Using r2SCAN+D3(BJ) in GPAW 26.7.0, I calculate the shear modulus of 10 crystals of space group P3m1 one at a time until one gives 13.39 GPa within 1.00 GPa. The volume per atom of each candidate is known from earlier calculations and is listed below.

```
candidate   volume per atom (Å³)
HfTiS4                      21.0
Mg3HgSe2S2                  25.0
Zn4TeS3                     21.2
AlGaInP3                    21.9
HgCdTe2                     34.7
ZnCdTe2                     31.0
AlGaInSb3                   30.5
LaAlTe3                     35.9
Ga2TeSe                     27.4
AlGaInAs3                   24.3
```

For crystals of space group P3m1, a larger volume per atom has mostly gone with a lower shear modulus in earlier results, and this guided my choice.

The first candidate is HfTiS4, with a shear modulus of 24.95 GPa.

Too high, so next comes Ga2TeSe with a larger volume per atom of 27.4 Å³, giving 17.96 GPa.

The last two results, joined by a straight line, suggest a volume per atom of about 31.6 Å³. I take ZnCdTe2 (31.0 Å³) as the nearest candidate left and get 18.24 GPa.

Contrary to the rule of thumb, ZnCdTe2 took the value further from the target. The volume per atom clearly does not decide everything, and I go on. Since the value is above the target, I choose HgCdTe2, whose volume per atom is larger at 34.7 Å³. Its result is 13.46 GPa.

With this result, the search is complete. This is the crystal I was after.